Using GPAW 26.7.0 with local orbitals with PBE, candidates from 8 films with (110) faces are calculated one by one until the ionisation energy matches 5.8 eV within 0.1 eV.

The table below lists the band gap of every candidate, taken from earlier calculations.

| candidate | crystal structure | film | band gap (eV) |
|---|---|---|---|
| In2Se3(110) | Imm2 | 11.6 Å | 1.26 |
| SiO2(110) | I-4 | 12.5 Å | 4.19 |
| NaCl(110) | rock salt | 6.0 Å | 3.91 |
| CdS(110) | zinc blende | 8.4 Å | 1.69 |
| BaPbCl4(110) | – | 10 Å, Pb at the surface | 3.50 |
| MgSnAs2(110) | I-42d | 4.3 Å | 1.27 |
| GePb(110) | zinc blende | 4.5 Å | 0.38 |
| SiGeO4(110) | I4_1md | 6.5 Å | 2.71 |

For films with (110) faces, the band gap and the ionisation energy mostly rise together in earlier results, with a larger band gap going with a higher ionisation energy. The choice below follows this. We start with CdS(110). Its ionisation energy comes out as 6.1 eV. With the value above the target, In2Se3(110) is chosen for its smaller band gap of 1.26 eV. It yields 5.8 eV. The search among the candidates therefore ends with this crystal, whose result lies within the tolerance.